# Using the biaxial strain in the (010) plane to reach a target band gap for KZr2BiO6 (C2/m)

The task: find the biaxial strain in the (010) plane at which KZr2BiO6 (C2/m) has a band gap of 2.90 eV, give or take 0.01 eV. Calculations with PBE, run in the unnamed code, will answer it. You cannot pick any value you like here. Runs are possible at -0.75, 0, +0.75 and +1.5 %, and at no other settings.

The first calculation, at 0 %, gives 3.02 eV. Too high so far. One run is not enough to tell the direction, so the next calculation is at +1.5 %, giving 2.90 eV. Since this lies within the tolerance, no further runs are needed.